Finding the biaxial strain in the (010) plane that gives MoB (Cmcm) the wanted mean nearest-neighbour distance

This entry tracks the search for the biaxial strain in the (010) plane that brings the mean nearest-neighbour distance of MoB (Cmcm) to 2.094 Å, within 0.001 Å, using LAK calculations in VASP 6.6.1. Runs exist for -0.5, 0, +0.5 and +1 % and for no other settings.

Starting at +1 %, we get 2.110 Å.

So far the result is too high. We know that stretching a crystal usually moves its atoms apart, so the search moves to 0 %. That run gives 2.095 Å. That counts as a match for the target, and the search ends here after two runs.